For ZrSnTeS3 (P3m1), which biaxial strain in the (0001) plane gives a density of 5.153 g/cm³, to within 0.004 g/cm³? Calculations with LDA, run in SIESTA, will tell us. The set of available settings is limited to -1.5, -1, -0.5 and 0 %.

The first calculation is made at 0 % and gives 5.123 g/cm³.

The value so far is too low. Since stretching a crystal usually lowers its density, the next setting should be −1 %, which gives 5.181 g/cm³.

A straight line through the last two runs reaches the target at about −0.52 %. The nearest available setting is −0.5 %, which gives 5.151 g/cm³.

As this falls within the tolerance, we stop the search, having made three runs in total.